The mean nearest-neighbour distance of Zr3TiO8 (I-42m) as a function of biaxial strain in the (001) plane

Problem: determine the biaxial strain in the (001) plane that gives Zr3TiO8 (I-42m) a mean nearest-neighbour distance of 1.9992 Å ± 0.0010 Å. Method: r2SCAN, as run in VASP. Calculations are available only at the following settings: -0.8, 0, +0.8 and +1.6 %.

The search starts at −0.8 %. The result there is 1.9768 Å. The current value is too low, and stretching a crystal usually moves its atoms apart. Accordingly, 0 % is chosen next. It gives 1.9844 Å. A straight line through the last two points puts the target near +1.56 %. We run at +1.6 %, the nearest available setting, and obtain 1.9993 Å. This meets the target of 1.9992 Å within the tolerance. The search is complete.